Finding the biaxial strain in the (0001) plane at which Na3TaH6O7 (R3) reaches a chosen band gap

Calculations with HSE06 in VASP are used to find out which biaxial strain in the (0001) plane brings the band gap of Na3TaH6O7 (R3) to 5.84 eV, to within 0.01 eV. A separate method, PBE, was used to relax the crystal structures before these calculations were made. Only a fixed set of settings is available for the runs, namely 0, +0.8, +1.6 and +2.4 %.

Starting at +0.8 %, the calculated value is 5.90 eV.
Because the result is too high and the direction is not yet known, a second run is made at 0 %. This gives 5.93 eV.
The last two results suggest, using a straight line, that the target lies at about +2.40 %. The run at +2.4 %, the nearest available setting, gives 5.84 eV.
With this value inside the tolerance, the search is finished.